# Search over pressure for a chosen mean nearest-neighbour distance of SrLi4TeC (R3m)

We want the pressure at which SrLi4TeC (R3m) has a mean nearest-neighbour distance of 2.3950 Å, to within 0.0060 Å. To find it we run rSCAN in GPAW at several settings. Runs are possible only at 0, 3, 6 and 9 GPa.

At 6 GPa the result is 2.3599 Å. The current result is too low. It helps to recall that pressure usually brings the atoms closer together. Following that, we moved to 3 GPa, with a result of 2.3967 Å. The result lies within the tolerance, and we stop the search at this point.